Matching a target density of Si (diamond) through adjustment of the biaxial strain in the (110) plane

Calculations with r2SCAN in VASP are used to find the biaxial strain in the (110) plane at which the density of Si (diamond) matches 2.368 g/cm³, with a tolerance of 0.005 g/cm³. Runs were possible at -1.5, -0.75, 0, +0.75 and +1.5 % only, and the discussion below is confined to these settings.

The search begins at 0 %, where the result is 2.318 g/cm³.
At −0.75 %, the calculation gives 2.344 g/cm³. This setting was selected because the preceding value was too low and because stretching a crystal usually lowers its density.
From the last two runs, a linear estimate gives about −1.44 %. Of the available settings, −1.5 % lies closest, and it yields 2.371 g/cm³.
This is sufficiently close to the target value of 2.368 g/cm³, and the search ends here.

All calculations discussed in this section are summarised below in chronological order.

\begin{tabular}{lr}
\hline
strain (\%) & density (g/cm³) \\
\hline
0 & 2.318 \\
-0.75 & 2.344 \\
-1.5 & 2.371 \\
\hline
\end{tabular}